## Which share of Ga replaced by Al gives GaN (P4_2/mnm) the wanted lattice parameter a

At which share of Ga replaced by Al does the lattice parameter a of GaN (P4_2/mnm) come to 5.2943 Å, within 0.0080 Å? This was answered with LDA calculations in the unnamed code. Runs were possible only at 0, 25, 50, 75 and 100 %.

The search started at 0 %, which gave 5.4174 Å. An initial value above the target, obtained at the limit of the range, left settings on only one side to try. Next was 50 %: 5.3349 Å. A straight line through the last two runs reached the target at about 75 %. The nearest available setting, 75 %, gave 5.2931 Å. The tolerance was met at this point, and the search for 5.2943 Å was complete.